This search looks for the share of Si replaced by C that brings the density of Si (diamond) to 3.461 g/cm³ within 0.040 g/cm³. All runs use PBEsol in VASP 6.6.1. Only the settings 0, 12.5, 50, 75 and 100 % were available for the runs.

The first run, at 75 %, gives 3.350 g/cm³. Since the value is below the target and a single run gives no direction, a second run follows at 100 %, giving 3.546 g/cm³. None of the settings meets the tolerance. The results for 75 % and 100 %, which are neighbours, lie on either side of 3.461 g/cm³. Closest is 100 % with 3.546 g/cm³, and linear interpolation between the two places the target near 89 %.